The question is at which biaxial strain in the (0001) plane the density of Al2GaInO6 (R3) reaches 5.594 g/cm³, within 0.010 g/cm³. This can be answered with calculations using PET-OMAD-S+D3(BJ) in UPET. Only the following settings can be run: 0, +1, +2 and +3 %.

The first run, at 0 %, gives 5.813 g/cm³. The value so far is too high. Since stretching a crystal usually lowers its density, the next setting to try is +2 %, which gives 5.670 g/cm³. From a straight line through the two most recent results, the target should be at about +3.1 %. The run at +3 %, as close as possible to that, gives 5.595 g/cm³. This result is close enough to 5.594 g/cm³, and the search ends after three runs.